The aim here is a lattice parameter c of 20.784 Å for AlCu2Ag (R3m), accurate to 0.010 Å, and the setting to vary is the pressure. All runs use r2SCAN in VASP. We should keep in mind that runs can only be made at the following settings: 0, 1.5, 3, 4.5 and 6 GPa.

The first calculation is done at 0 GPa. It gives 20.941 Å.

The value so far is too high. Since pressure usually shortens the lattice parameters, the next setting should lie on the side this indicates, and so we take 1.5 GPa, which gives 20.862 Å.

From a linear estimate based on the last two runs, the target should lie near 3.0 GPa. The run at 3 GPa, as close as the settings allow, gives 20.788 Å.

That lies within the tolerance of the target, so the search ends here.